Among 9 crystals that contain oxygen, one is sought whose density lies within 0.10 g/cm³ of 6.15 g/cm³. Candidates are calculated one after the other, using PBEsol in Quantum ESPRESSO 7.5.

For all candidates, the mean atomic mass is known in advance. It is listed here.

| candidate | structure | mean atomic mass (u) |
|---|---|---|
| MgCrO4 | I4_1/amd | 23 |
| Ga2NiSnO6 | P-6m2 | 41 |
| SiO2 | I4/mmm | 20 |
| CdO | rock salt | 64 |
| YGaCu2O4 | P-3m1 | 44 |
| NbO2 | fluorite | 42 |
| TiVO4 | P-42_1m | 27 |
| KNbO3 | R-3 | 36 |
| RuWO5 | Amm2 | 52 |

Within crystals that contain oxygen, the density is mostly higher where the mean atomic mass is higher. Earlier results show this trend. It guides which candidate comes next. Starting with NbO2 gives 6.86 g/cm³. The result is above the target. The next candidate should have a lower mean atomic mass. KNbO3, at 36 u, gives 3.99 g/cm³. Linear estimate from the last two results: mean atomic mass of about 41 u. Nearest remaining candidate: Ga2NiSnO6, at 41 u. Result: 6.20 g/cm³. The crystal meets the target. No further candidates are needed.